This section traces a search for the strain along [001] under uniaxial stress at which the mean nearest-neighbour distance of AlGaB2N4 (Amm2) equals 1.6970 Å, within 0.0004 Å, based on r2SCAN calculations performed in VASP 6.6.1. Calculations are available only at the following settings: -2, -1, 0, +1 and +2 %.

Starting at 0 %, the result is 1.6958 Å. The current value is too low, and the physics offers a clear guide here: stretching a crystal usually moves its atoms apart. Following this, the search turns to +1 %, where the value is 1.6979 Å. The search ends without a suitable setting. The target, 1.6970 Å, falls between the results for 0 % and +1 %, two adjacent settings, and neither lies within the tolerance. The nearer result is that of +1 %, at 1.6979 Å. Interpolating linearly between them suggests the target would be reached near +0.6 %.